Calculations with PET-OMat-S in UPET 0.3.1, one candidate at a time, are to find which of 13 crystals of space group P3m1 that contain tin has an elastic constant C13 of 71.46 GPa within 2.00 GPa.

Earlier calculations give the volume per atom of each candidate, as listed in the table below.

```
candidate    volume per atom (Å³)
Mg4SiSn3As8                  27.7
Si5Ge2Sn5                    26.9
SiSn2                        30.8
CuAuPdSn                     19.2
V2GeSn                       19.4
Ge5Sn2C                      23.9
HfSi5SnC5                    13.2
InCuSnBi                     26.0
CoCu2AuSn4                   19.7
Nb2CoCuSn2                   17.2
SiSn2Pb5                     38.4
VTlSnC                       21.1
Ti2CoCuSn2                   17.1
```

In crystals of space group P3m1 that contain tin, as earlier results show, the elastic constant C13 mostly falls as the volume per atom rises, being lower where the volume per atom is larger, and the choice follows this.

1. First, Nb2CoCuSn2 is calculated, giving 94.04 GPa.
2. Since the result is too high, VTlSnC is taken next, with its larger volume per atom of 21.1 Å³. It gives 49.58 GPa.
3. Drawn through the last two results, a straight line meets the target at a volume per atom of about 19.2 Å³. Nearest among those left is CuAuPdSn, at 19.2 Å³. It yields 75.08 GPa.
4. The last two results, joined by a straight line, point to a volume per atom of about 19.5 Å³. Of the remaining crystals, V2GeSn, with 19.4 Å³, is closest and gives 72.24 GPa.

With this value inside the tolerance, the search is complete after four runs.